Among 9 crystals of space group P4mm, a crystal with a maximum zone-centre phonon frequency without LO shift of 829.8 cm⁻¹ ± 7.0 cm⁻¹ is sought. Candidates are calculated one after another using Quantum ESPRESSO at the PBEsol level. Values of mean nearest-neighbour distance from earlier calculations are given for all candidates in the following table.

<table>
<tr><th>candidate</th><th>mean nearest-neighbour distance (Å)</th></tr>
<tr><td>Ba2ZrTiO6</td><td>2.1351</td></tr>
<tr><td>NaNbO3</td><td>2.0411</td></tr>
<tr><td>NaTi2BiO6</td><td>1.9547</td></tr>
<tr><td>CsNbO3</td><td>2.1043</td></tr>
<tr><td>Ba2TiPbO6</td><td>2.1368</td></tr>
<tr><td>Sr2ZrTiO6</td><td>2.0718</td></tr>
<tr><td>NiIrSi2</td><td>2.3543</td></tr>
<tr><td>Ca2ZrTiO6</td><td>1.9919</td></tr>
<tr><td>SnPbO3</td><td>2.1354</td></tr>
</table>

For crystals of space group P4mm, earlier results indicate that the maximum zone-centre phonon frequency without LO shift is mostly lower where the mean nearest-neighbour distance is larger. The candidates are chosen on this basis.

Starting with NiIrSi2, a value of 406.9 cm⁻¹ was obtained. As the last result is too low, Ca2ZrTiO6, with a smaller mean nearest-neighbour distance (1.9919 Å), was calculated next and gave 829.0 cm⁻¹. The value falls within the tolerance, so the search was stopped at this crystal.